For Ba3AlAs3 (Cmce), the biaxial strain in the (001) plane is varied until the volume per atom reaches 33.854 Å³ within 0.100 Å³. Each run is a PBEsol calculation in the unnamed code. The data set covers 0, +1.5, +3 and +4.5 % and no intermediate settings.

Starting at 0 % gives a value of 31.706 Å³.

So far the result is too low, and stretching a crystal usually gives it more volume. This points to +3 % as the next setting. It gives 33.121 Å³.

A straight line through the last two runs reaches the target at about +4.6 %. The nearest available setting is +4.5 %, which gives 33.855 Å³.

This is within the tolerance, so the search ends here.